### Finding the right share of Na replaced by Li for a target entropy at 298 K of NaYS2 (R-3m)

We want to find the share of Na replaced by Li at which NaYS2 (R-3m) has an entropy at 298 K of 30.09 J/(K·mol of atoms), to within 0.10 J/(K·mol of atoms). The calculations use PET-OMAD-S in UPET 0.3.1. Calculations can be done at 0, 33.3, 66.7 and 100 % and at no other settings.

Our first calculation is at 100 %, and it gives 28.72 J/(K·mol of atoms). We started at the edge of the range and landed too low. From here the search can only go one way, so we try 66.7 %. This gives 30.05 J/(K·mol of atoms). This is within the tolerance, and no further runs are needed.